A target density in crystals of space group P1

Take 9 crystals of space group P1. We're looking for a density of 5.770 g/cm³, to within 0.400 g/cm³. We compute one candidate at a time, with PBE in the unnamed code.

First, the mean atomic mass. We already have it for all of them:

```
candidate        mean atomic mass (u)
ScAl3N4                         22.74
Cu5Au8Ru7                      130.05
Al3Ga5In2Tl2N12                 51.50
In3P2                           81.28
In8O11                          57.61
Si5C19                          15.36
BaTiO3                          46.64
InAg9Te8Se2                    113.22
Cu5AgRhIr4Ru                   116.54
```

We look at earlier results for crystals of space group P1. Those with a higher mean atomic mass mostly show a higher density. So we choose with that in mind. The first run is Cu5AgRhIr4Ru, and it gives 14.111 g/cm³. Too high. So next we want a lower mean atomic mass. That's ScAl3N4, at 22.74 u. It gives 3.267 g/cm³. From the last two points, a straight line gives a mean atomic mass of roughly 44.39 u. BaTiO3 is closest among the rest, at 46.64 u. We get 5.788 g/cm³. So this is the crystal we were looking for.